The question was at which strain along [111] under uniaxial stress the transverse strain of Ni2AgSn (Heusler) would be 0.9 %, with a tolerance of 0.1 %. It was answered by runs with PBEsol in GPAW. Calculations could be carried out only at -3, -1.5, +1.5 and +3 %.

A first calculation at +3 % yielded -0.9 %.

The value so far was too low. Since a crystal that is stretched in one direction usually shrinks across it, the next run used +1.5 %, which gave -0.4 %.

A straight line through the last two runs reached the target at about -2.4 %. The nearest available setting, -3 %, gave 0.9 %.

This was within the tolerance, and the search ended.